Which of the crystals that contain gallium has the wanted elastic constant C12

Among 12 crystals that contain gallium, we look for an elastic constant C12 of 44 GPa, within 3 GPa. Calculations with PET-OMat-S in UPET 0.3.1 test the candidates one after another. The volume per atom of every candidate is known from earlier calculations. Here they are.

```
candidate       structure  volume per atom (Å³)
Hf3Ga2             P4/mbm                19.394
Ga2NiPt            P4/mmm                13.873
Ga2NiAu              P3m1                15.747
Al2Ga6AsP7           P3m1                21.224
Ga5Sb4P               R3m                28.140
Ga2FeMoGe2          P-4m2                16.085
Ga2SiS              I-42d                22.289
GaCd4Ni5             P4/m                14.688
Ga3InSb2As2          P3m1                28.408
BaGa4Au3           P4/mmm                22.385
GaAgSe2             I-42d                25.794
Ga4In4Bi3SbAs4        R3m                31.099
```

Earlier results for crystals that contain gallium show a trend. Those with a larger volume per atom mostly have a lower elastic constant C12. This guides the choice.

1. We start with Ga2FeMoGe2. The result is 97 GPa.
2. The value is above the target. Next is GaAgSe2, with a larger volume per atom of 25.794 Å³. It gives 45 GPa.

That is close enough to 44 GPa. The search ends after two runs.